Finding the biaxial strain in its plane at which PtSe2 (single layer) has the desired film height

For PtSe2 (single layer), the biaxial strain in its plane is sought at which the film height equals 2.69 Å to within 0.01 Å. The calculations use PBE+SOC in VASP 6.6.1. Runs can be carried out at the following settings only: -1.5, 0, +1.5 and +3 %.

Starting at +1.5 %, the result is 2.57 Å. The result falls short of the target. To find which way to go, a further run is made at +3 %, which gives 2.50 Å. The last two runs, joined by a straight line, point to about -1.1 %. At -1.5 %, the nearest setting available, the result is 2.69 Å. The result lies within the tolerance of the target value, so the search is complete after three runs.